# Finding the pressure that gives CsHf2InO6 (P4/mmm) the wanted volume per atom

For CsHf2InO6 (P4/mmm), we look for the pressure at which the volume per atom comes to 14.1 Å³, allowing 0.1 Å³ either way. We use PBE in SIESTA for each calculation. Only the settings 0, 3, 6 and 9 GPa can be used for the runs, so we have to pick from this list.

Our first run is at 0 GPa. It gives 14.4 Å³.

The value so far is too high. Since pressure lowers the volume per atom, the next run uses 3 GPa, and it gives 14.1 Å³.

Good, that lies within the tolerance of the target value. The search ends here.